Si5Ge3C4 (Pm): the share of Ge replaced by Sn required for a given volume per atom

It was to be found at which share of Ge replaced by Sn the volume per atom of Si5Ge3C4 (Pm) comes to 16.1 Å³, within 0.1 Å³. For this, calculations were run with PET-MAD-S 1.6 in UPET 0.3.1. The settings at which runs are possible are limited to 0, 33.3, 66.7 and 100 %.

The search was started at 33.3 %, where 14.1 Å³ was obtained. Too low a value was obtained, and one run does not show which way to go. A second run at 100 % gave 16.1 Å³. With this result the target of 16.1 Å³ is reached within the tolerance, and the search was ended after two runs.